Finding the thickness of a film with (11-20) faces at which NbN (WC type) reaches a target density of states near the Fermi level

We sought the thickness of a film with (11-20) faces at which the density of states near the Fermi level of NbN (WC type) reaches 0.544 states/eV per atom, within 0.002 states/eV per atom, using PBEsol calculations in SIESTA 5.4.2. Within this study, runs can be made at 5.9, 7.3, 8.8 and 10.3 Å and at no other setting.

A first calculation at 8.8 Å results in 0.538 states/eV per atom.
This is too low. Since one run does not show which direction to take, a second run was made at 10.3 Å, giving 0.447 states/eV per atom.
That step moved away from the target. Reversing direction to 5.9 Å yields 0.598 states/eV per atom.
The runs at 5.9 Å and 8.8 Å bracket the target. An intermediate run at 7.3 Å gives 0.543 states/eV per atom.
Since this result is within the tolerance, no further runs were needed. In total, the search took four runs.